For Mn4SiGe3 (R3), the task is to tune the biaxial strain in the (11-20) plane until the density is 7.27 g/cm³ to within 0.03 g/cm³. The calculations were done with PET-OMat-S in UPET 0.3.1. We can only run at -3, -1.5, 0, +1.5 and +3 %, which means the closest match among those is the best we can report.

At 0 %, the first calculation comes out at 7.34 g/cm³.

As the value is too high and stretching a crystal usually lowers its density, the search shifts to +3 %. That run gave 7.03 g/cm³.

Between 0 % and +3 % the value crosses the target, so +1.5 % is next. It comes out at 7.18 g/cm³.

That's where the search stops, with no setting inside the tolerance. The target, 7.27 g/cm³, lies between what 0 % and +1.5 % give, and those two are neighbours. 0 % is the closer of the pair at 7.34 g/cm³, and linear interpolation puts the crossing near +0.7 %.